What biaxial strain in the (0001) plane brings the volume per atom of CaCN2 (R-3m) to 14.132 Å³? We accept anything within 0.020 Å³ and find it with PBEsol calculations in CP2K. The settings we can run are -1, -0.5, 0, +0.5 and +1 %, and those are the only ones available to us.

A first run at 0 % gives 14.350 Å³.

The value so far is too high. We know that stretching a crystal usually gives it more volume, so the next setting should be on the side this points to. That is -0.5 %, and it gives 14.246 Å³.

If we draw a straight line through the last two points, it hits the target near -1.05 %. So we run at -1 %, the closest available setting, and get 14.142 Å³.

That falls within the tolerance, so we are done.